We are looking for a crystal among 12 crystals that contain germanium with a minimum direct gap of 1.224 eV, give or take 0.100 eV. Each candidate is calculated in turn with TASK in GPAW. The crystal structures had been relaxed with PBEsol before these calculations. The mean atomic mass is already known for every candidate, as listed below.

| candidate | mean atomic mass (u) |
|---|---|
| Si3Ge3N8 (C2) | 29.59 |
| SiGe (zinc blende) | 50.36 |
| Si2Ge3Sn (Imm2) | 65.46 |
| HfGeO3 (cubic perovskite) | 59.82 |
| BaGeO3 (Amm2) | 51.59 |
| GeSiO3 (cubic perovskite) | 29.74 |
| Si5Ge (P3m1) | 35.51 |
| SiGe (P6_3/mmc) | 50.36 |
| Si4GeSn (Imm2) | 50.61 |
| CdGeAs2 (I-42d) | 83.72 |
| Si4GeSn (I-4m2) | 50.61 |
| GeO2 (P3_221) | 34.88 |

For crystals that contain germanium, earlier results suggest that the mean atomic mass and the minimum direct gap tend to move in opposite directions: a higher mean atomic mass mostly means a smaller minimum direct gap. That guides which candidate to try.

The first candidate, Si3Ge3N8, gives 4.353 eV. To bring the value down, we choose a crystal with a higher mean atomic mass, namely HfGeO3 (59.82 u). The result is 2.704 eV. Too high, so the next candidate should have a higher mean atomic mass. We take CdGeAs2 (83.72 u) and get 0.547 eV. Since that falls short, we go for a lower mean atomic mass. Si2Ge3Sn, with a mean atomic mass of 65.46 u, gives 1.208 eV. This is close enough to the target of 1.224 eV, so the search ends with this crystal after four runs.